The aim here is to find the pressure at which Pt8Bi2Te (P4/mmm) attains a lattice parameter a of 3.948 Å, to within 0.001 Å. The answer comes from calculations with PET-OMAD-S, run in UPET 0.3.1. Calculations are available only at the following settings: 0, 1.5, 3 and 4.5 GPa.

Starting at 0 GPa gives a value of 3.956 Å.
It is well established that pressure usually shortens the lattice parameters. As the current result was too high, the setting 3 GPa was the sensible next choice, and it returned 3.941 Å.
A linear estimate from the two most recent results points to roughly 1.6 GPa. The closest setting that can be used is 1.5 GPa, and it yields 3.948 Å.
With this result inside the tolerance, the search is complete after three runs.